Locating the biaxial strain in the (110) plane that sets the volume per atom of NaInO (P4/mmm)

We searched for the biaxial strain in the (110) plane at which the volume per atom of NaInO (P4/mmm) equals 18.1 Å³ to within 0.1 Å³. All runs used PBE as implemented in CP2K. Runs can be performed at 0, +0.75, +1.5 and +2.25 %, and at no other setting.

The initial run at 0 % resulted in 17.5 Å³.

So far the result is too low. It is known that stretching a crystal usually gives it more volume. The search therefore moves to +1.5 %. There the value is 17.9 Å³.

A linear estimate from the last two runs places the target near +2.25 %. We used the nearest available setting, +2.25 %, and obtained 18.1 Å³.

This lies within the tolerance of the target value. No further runs are needed.